# A target Young's modulus among crystals that contain nitrogen

I have 12 crystals that contain nitrogen to choose from and want one with a Young's modulus of 204 GPa, within 10 GPa. The Young's modulus is calculated with LDA in GPAW, candidate by candidate.

From earlier calculations I already know the formation energy of each candidate:

```
candidate,formation energy (eV/atom)
ScAlN2 (R-3m),-1.8777
Ti3InN4 (Pm-3m),-1.3511
ZrTaCN (P4/mmm),-1.3757
HfN (rock salt),-2.1467
Au3N (ReO3 type),0.8599
TiN (rock salt),-2.1464
Li4Zn4PN3 (P-43m),-0.4045
HfNbN2 (P4/mmm),-1.7855
InBPN (P3m1),-0.2934
ScAlGaN3 (P3m1),-1.3630
B2PN (P3m1),-0.4195
HfTiN2 (P4/mmm),-2.1079
```

Earlier results for crystals that contain nitrogen show that those with a higher formation energy mostly have a lower Young's modulus. I use this to guide my choice.

1. The first candidate is TiN. Its Young's modulus comes out as 522 GPa.
2. That is too high, so I turn to a crystal with a higher formation energy: InBPN, whose formation energy is -0.2934 eV/atom. It gives 207 GPa.

This crystal meets the requirement, so no further candidates need to be checked.